The aim is to find, among 11 crystals of space group R3m, one with an effective electron mass of 0.238 mₑ to within 0.020 mₑ. Candidates are calculated one after another using r2SCAN in the unnamed plane-wave code.

Each candidate's minimum direct gap, from earlier calculations, appears in the table below.

```
candidate	minimum direct gap (eV)
Sc2GaIn2N5	2.266
YSc3GaN5	1.613
AuCSN	1.948
InBN2	1.165
Al4Sb3As	0.839
LiYTe2	2.349
AlIn4As5	0.417
Al5Sb4As	0.830
MgZnSe2	2.232
Ga7As5P2	1.242
Al7Sb6As	0.819
```

Guided by earlier results for crystals of space group R3m, in which a larger minimum direct gap mostly came with a larger effective electron mass, the search picks its candidates accordingly.

The search starts with MgZnSe2, whose effective electron mass is found to be 0.160 mₑ. A larger minimum direct gap is needed after this low result, and LiYTe2, at 2.349 eV, is calculated next, giving 2.178 mₑ. The last two results, on a straight line, point to a minimum direct gap near 2.237 eV. Among the candidates not yet calculated, Sc2GaIn2N5 (2.266 eV) lies nearest and gives 0.509 mₑ. The search ended without a match. Based on the results gathered and the rule that guided the search, the wanted crystal was expected to have a minimum direct gap between 2.232 eV and 2.266 eV, yet none of the untried candidates fell within that range. The closest result was that of MgZnSe2, at 0.160 mₑ.